Problem: which of 9 crystals that contain copper has a density of 3.842 g/cm³, within 0.300 g/cm³? The density is calculated with PBEsol in the unnamed plane-wave code, one candidate at a time.

Known in advance is the mean atomic mass of every candidate:

```
candidate      structure  mean atomic mass (u)
Co2Cu2AgAuSn2       Pmmm                  98.4
Ga3CuP2Se2         P-4m2                  61.6
CdCu2SnO4          P-3m1                  52.8
Ba2SmCu3O7          Pmmm                  56.0
Cu3AuSn4           P-3m1                 107.8
Sc2CuAgS4          I-42m                  48.7
Cu4SiP10             R3m                  39.5
Cu7Rh              Fm-3m                  68.5
CuW               P4/mmm                 123.7
```

Guide for the choice: in earlier results for crystals that contain copper, the density is mostly higher where the mean atomic mass is higher.

Starting with Cu3AuSn4, the result is 9.281 g/cm³.

To bring the value down, Cu7Rh is taken next, since its mean atomic mass is lower (68.5 u). The result is 9.732 g/cm³.

The rule of thumb fails for Cu7Rh, whose result moved away from the target. Since mean atomic mass does not settle it alone, the search goes on. Since the value is too high, the search moves to a lower mean atomic mass. The choice is Cu4SiP10 (39.5 u), which gives 4.025 g/cm³.

This is the crystal that was looked for, so the search ends here.